Finding the strain along [100] under uniaxial stress at which Mo4Se7S (Pm) reaches a target transverse strain

We want a transverse strain of 0.16 % for Mo4Se7S (Pm), within 0.04 %. The setting to change is the strain along [100] under uniaxial stress. All runs are PET-MAD-S 1.6+D3(BJ) calculations in UPET 0.3.1. The available settings are -2.4, -1.2, +1.2 and +2.4 %. Runs at any other setting are not possible.

The first setting is +1.2 %. It gives -0.17 %. With the value too low, and knowing that a crystal that is stretched in one direction usually shrinks across it, we choose -1.2 %. This run gives 0.18 %. This is close enough to 0.16 %. The search ends after two runs. An interpolation between the runs puts exactly 0.16 % at about -1.06 %.